This section describes a search among 9 crystals of space group R-3m for a density of 7.708 g/cm³, with a tolerance of 0.200 g/cm³. Calculations are performed with PBE in VASP 6.6.1, one candidate at a time.

Known values of the mean atomic mass for the candidates are collected in the table below.

| candidate | mean atomic mass (u) |
|---|---|
| TaVGe2 | 94.3 |
| LaNdH6 | 36.1 |
| Pb2TeS | 143.5 |
| SnPbTe2 | 145.3 |
| EuZnSe2 | 93.8 |
| ZrNiSi4 | 43.7 |
| Hg4Te3Se | 158.0 |
| HgPSe2 | 97.4 |
| K4HgP2 | 59.8 |

In earlier results for crystals of space group R-3m, the density is mostly higher when the mean atomic mass is higher. The selection of candidates is based on this.

1. As the first candidate, EuZnSe2 is calculated, and its density comes out as 6.443 g/cm³.
2. The last result falls short of the target. A candidate with a higher mean atomic mass is therefore calculated: Pb2TeS (143.5 u), which yields 7.685 g/cm³.

The search ends here, since this crystal reaches the target of 7.708 g/cm³ within the tolerance after two runs.